Minimum optical phonon frequency as a selection criterion within crystals with the half-Heusler structure

We searched 9 crystals with the half-Heusler structure for one with a minimum optical phonon frequency of 213.16 cm⁻¹, to within 6.00 cm⁻¹. Candidates were calculated one after the other with PBEsol in CP2K. For each candidate, the bulk modulus is already known from earlier calculations, as listed below.

```json
[
  {"candidate": "YPtP", "bulk modulus (GPa)": 122.13},
  {"candidate": "VNiAs", "bulk modulus (GPa)": 154.11},
  {"candidate": "TiNiGe", "bulk modulus (GPa)": 159.25},
  {"candidate": "ZnCuP", "bulk modulus (GPa)": 110.12},
  {"candidate": "VCoSi", "bulk modulus (GPa)": 210.82},
  {"candidate": "NbFeBi", "bulk modulus (GPa)": 158.08},
  {"candidate": "TaCoSi", "bulk modulus (GPa)": 220.51},
  {"candidate": "VCoSn", "bulk modulus (GPa)": 156.55},
  {"candidate": "NbCoSi", "bulk modulus (GPa)": 207.80}
]
```

The choice is guided by earlier results for crystals with the half-Heusler structure: those with a higher bulk modulus mostly also have a higher minimum optical phonon frequency.

For the first candidate, YPtP, the calculation yields a minimum optical phonon frequency of 145.40 cm⁻¹.

This is below the target, so we turned to TiNiGe, whose bulk modulus of 159.25 GPa is higher. Its result is 247.94 cm⁻¹.

From the last two results, a straight line suggests a bulk modulus of about 146.66 GPa. The nearest candidate still available is VNiAs, with 154.11 GPa, and its result is 215.65 cm⁻¹.

This crystal therefore meets the requirement, and no further candidates need to be calculated.